### Searching crystals that contain arsenic for a target estimated Vickers hardness

This memo tracks a search through 11 crystals that contain arsenic for an estimated Vickers hardness of 5.5 GPa, within 0.1 GPa. Each candidate is run separately with PET-OMat-S in UPET 0.3.1. The bulk modulus for each candidate is already known from earlier calculations:

```
candidate,structure,bulk modulus (GPa)
Al5GaAs3N3,P3m1,92.5
AlGaIn2SbAs3,Pmm2,50.9
Al2Ga2SbAs3,Cm,58.2
Al3Ga2As5,R3m,63.7
Al4As3P,Cm,68.9
Al3AsPN,Imm2,94.6
AlGaAsP,I2_12_12_1,70.4
Al3BAs2P2,Fmm2,87.5
AlAs,Pa-3,64.1
AlGa4Sb2As3,R3m,51.8
AlGa2As2P,I-4m2,66.4
```

Among crystals that contain arsenic, those with a higher bulk modulus mostly have a higher estimated Vickers hardness as well, judging by earlier results. That shapes which candidate we try.

The first candidate is AlGaAsP, and its estimated Vickers hardness comes out at 6.5 GPa. The result is above target, so a lower bulk modulus is called for. Al2Ga2SbAs3 has 58.2 GPa and comes out at 5.5 GPa. So this is the one, and the search ends here.